The question is at which share of Se replaced by S the film height of ScSbTe2Se (single layer) reaches 6.74 Å, within 0.01 Å. I answered it with PBE calculations in CP2K. The available settings for runs are 0, 33.3, 66.7 and 100 %, and no others.

Starting at 0 % gives 6.90 Å.
With the first run at the limit of the range giving a value that was too high, every remaining setting lies on one side of it. Next in line was 33.3 %, which gave 6.85 Å.
Still short of the target in the right direction. A run at 66.7 %, further on, gives 6.80 Å.
The last step went the right way but not far enough, so the next run is at 100 %, further on. It gives 6.74 Å.
The result is within the tolerance. The search is finished after four runs.